Films that contain nitrogen: search for a crystal with the required density of states near the Fermi level

The objective was a density of states near the Fermi level of 0.409 states/eV per atom, within 0.010 states/eV per atom, from one of 12 films that contain nitrogen. Candidates were calculated one after another in SIESTA with LDA. The table below records the mean nearest-neighbour distance of each candidate, as obtained in earlier calculations.

```
candidate        crystal structure                    film  mean nearest-neighbour distance (Å)
CaN2(100)                        –  9 Å, Ca at the surface                                1.633
Ga3In2N5(110)                    –  8 Å, In at the surface                                2.077
Ta2NbPN2(10-10)                  –   9 Å, P at the surface                                2.148
AlFe2N3(110)                     –  9 Å, Al at the surface                                1.785
VMoN2(10-10)                 P-3m1                   4.9 Å                                2.004
Ta2NbCN2(10-10)                  –   9 Å, C at the surface                                2.042
FeN(110)                         –  9 Å, Fe at the surface                                1.777
Sr2Ca3N10(100)                   –  9 Å, Sr at the surface                                1.629
ZnSnN2(11-20)                P-6m2                   5.4 Å                                2.053
TiN(001)                 rock salt                  10.5 Å                                2.049
MnFe2N3(110)                     –  9 Å, Mn at the surface                                1.770
Fe2NiN3(110)                     –  9 Å, Ni at the surface                                1.764
```

Among films that contain nitrogen, earlier data showed mean nearest-neighbour distance and density of states near the Fermi level mostly moving in opposite directions: a larger mean nearest-neighbour distance usually meant a lower density of states near the Fermi level. Candidates were picked accordingly.

A first calculation for FeN(110) returned 0.677 states/eV per atom. The value was above the target. Ga3In2N5(110) followed, with a larger mean nearest-neighbour distance of 2.077 Å, and yielded 0.137 states/eV per atom. With the result too low, the search moved to a smaller mean nearest-neighbour distance: AlFe2N3(110) (1.785 Å), which gave 0.460 states/eV per atom. With the result too high, the search moved to a larger mean nearest-neighbour distance: VMoN2(10-10) (2.004 Å), which gave 0.544 states/eV per atom. VMoN2(10-10) did not follow the rule of thumb: its result moved away from the target. The mean nearest-neighbour distance alone was therefore not decisive, and further candidates were calculated. Since the value exceeded the target, ZnSnN2(11-20) was chosen for its larger mean nearest-neighbour distance of 2.053 Å. The result was 0.303 states/eV per atom. A linear estimate from the last two results placed the target near a mean nearest-neighbour distance of 2.031 Å. The closest remaining candidate, Ta2NbCN2(10-10) at 2.042 Å, returned 0.403 states/eV per atom. This crystal matched the requirement, and the search ended after six runs.